In this exercise we ask at which biaxial strain in the (001) plane the density of LaB6 (Pm-3m) reaches 4.946 g/cm³, within 0.010 g/cm³. We answer the question with PBEsol calculations in Quantum ESPRESSO 7.5. The calculations in this exercise can only be run at the following settings: -2.4, -1.6, -0.8 and 0 %.

Our first run is at 0 %, and it comes out at 4.798 g/cm³.

Since the value is too low and stretching a crystal usually lowers its density, there is no need to test settings on the other side. The next run, at -0.8 %, produces 4.871 g/cm³.

A linear estimate from the last two runs puts the target at roughly -1.62 %. The nearest setting available is -1.6 %, which gives 4.946 g/cm³.

This meets the target of 4.946 g/cm³ within the tolerance, and the search is complete.